## Locating a crystal with a set bulk modulus among crystals that contain arsenic

Calculations with PET-MAD-S 1.6 in UPET are made for one candidate at a time to find which of 11 crystals that contain arsenic has a bulk modulus of 187.45 GPa to within 2.00 GPa.

The volume per atom of each candidate is known from earlier calculations and is listed below.

| candidate | volume per atom (Å³) |
|---|---|
| BeCuSn2As4 (I-4) | 23.03 |
| Al2AsP (P2_1/m) | 22.45 |
| Ga2In2Sb3As (Pm) | 30.28 |
| Al2In8Sb3AsP6 (Pm) | 27.42 |
| Sr2TlAsI2 (P-6m2) | 37.93 |
| Al3B2As3P2 (Imm2) | 18.12 |
| Nb2Mo2As3C (P3m1) | 15.18 |
| Al3GaSbAs2P (Amm2) | 23.78 |
| Al2AsP (P-4m2) | 21.70 |
| GaBSbAs (R3m) | 20.35 |
| Ga2InSbAs2 (Imm2) | 26.48 |

Earlier results for crystals that contain arsenic show that those with a larger volume per atom mostly have a lower bulk modulus. This guides the choice of candidates.

Starting with Sr2TlAsI2, the calculated bulk modulus is 25.46 GPa.

This is too low, so a crystal with a smaller volume per atom is next: Nb2Mo2As3C, with 15.18 Å³. It gives 186.07 GPa.

This is the crystal that was looked for, and the search ends.